Our aim was to identify, among 13 crystals that contain magnesium, a crystal with a band gap of 2.077 eV to within 0.100 eV. Each candidate's band gap was calculated in turn with PBE in CP2K. Previous calculations provide the volume per atom for all candidates, which are summarised in the table that follows.

| candidate | volume per atom (Å³) |
|---|---|
| BaSr2MgSn2O8 (P-3m1) | 16.2 |
| MgO2 (R-3m) | 10.6 |
| Mg2CuGe (F-43m) | 17.8 |
| Mg3SbAs (Pmm2) | 27.7 |
| MgZn2Cd2O5 (C2/m) | 11.7 |
| Lu2MgO4 (I4/mmm) | 11.9 |
| BaMgGa4 (Pmmm) | 25.8 |
| Mg2WMoO8 (C2) | 13.1 |
| Mg2AuGe (F-43m) | 19.2 |
| NaMgF3 (cubic perovskite) | 12.7 |
| MgSnSeS (R3m) | 23.3 |
| MgSiAs2 (R-3m) | 19.5 |
| Mg3Sn (Cu3Au type) | 23.7 |

Earlier results for crystals that contain magnesium show that those with a larger volume per atom mostly have a smaller band gap, and this was used to guide the choice of candidates.

We began with MgSnSeS and obtained a band gap of 0.565 eV. That was lower than wanted, so the search continued with Mg2AuGe, which has a smaller volume per atom at 19.2 Å³. Its result was 0.000 eV. The value for Mg2AuGe went the wrong way, contrary to the rule we had assumed, so other influences besides the volume per atom must play a part. We kept searching. With the value below the target, we moved to NaMgF3, whose volume per atom of 12.7 Å³ is smaller, and found 5.793 eV. A linear estimate from the latest two points places the target at a volume per atom of about 16.9 Å³, and BaSr2MgSn2O8, whose volume per atom of 16.2 Å³ is closest among those left, gave 2.138 eV. This is the crystal that was sought, so the search ended here after four runs.